For TiWO4 (Pmn2_1), the pressure is sought that brings the lattice parameter c to 4.7642 Å, within 0.0020 Å, using r2SCAN calculations in VASP. The accessible settings are limited to 0, 2, 4, 6 and 8 GPa.

Run one, at 0 GPa: 4.7780 Å. It is known that pressure usually shortens the lattice parameters. The value so far is too high, so the search continues with 4 GPa, which yields 4.7532 Å.

Drawing a straight line through the last two points puts the target near 2.2 GPa. At 2 GPa, the nearest available setting, the value is 4.7648 Å. That result meets the target of 4.7642 Å within the tolerance. The search stops after three runs.